### Finding a crystal with a chosen volume per atom among crystals that contain oxygen

Which of 8 crystals that contain oxygen has a volume per atom of 16.56 Å³, within 0.20 Å³? The volume per atom is calculated with SCAN in VASP, one candidate at a time. We already know the mean atomic mass of all candidates:

```json
[
  {"candidate": "Sr2TiSnO6", "structure": "Fm-3m", "mean atomic mass (u)": 44},
  {"candidate": "LaTaSn2O6", "structure": "Fm-3m", "mean atomic mass (u)": 65},
  {"candidate": "Mg2ScTaO6", "structure": "Pmm2", "mean atomic mass (u)": 37},
  {"candidate": "LuAl3O6", "structure": "R3", "mean atomic mass (u)": 35},
  {"candidate": "CaSeO4", "structure": "I4_1/a", "mean atomic mass (u)": 31},
  {"candidate": "VWO5", "structure": "I4mm", "mean atomic mass (u)": 45},
  {"candidate": "TiO2", "structure": "Pbcn", "mean atomic mass (u)": 27},
  {"candidate": "SrTiO3", "structure": "P4mm", "mean atomic mass (u)": 37}
]
```

For crystals that contain oxygen, earlier results suggest that the volume per atom tends to be larger when the mean atomic mass is higher. We let this guide the search.

1. The first candidate is LuAl3O6, and its volume per atom comes out as 9.45 Å³.
2. The result is below the target. The next candidate should have a higher mean atomic mass, so we take VWO5 (45 u) and obtain 16.46 Å³.

This crystal meets the requirement, and we stop here after two runs.